**WO3 (P6/mmm): pressure required for a given volume per atom**

Calculations with SevenNet-0 in SevenNet 0.13.0 are used to find the pressure at which the volume per atom of WO3 (P6/mmm) equals 15.66 Å³ to within 0.08 Å³. Only 0, 5, 10 and 20 GPa are available as settings for the runs.

The first run, at 10 GPa, gives 14.85 Å³. The result so far is too low, and pressure lowers the volume per atom. On that basis the search continues with 0 GPa, which returns 15.70 Å³. This agrees with the target within tolerance, which ends the search. From the runs, the setting for exactly 15.66 Å³ is estimated by interpolation at about 0.47 GPa.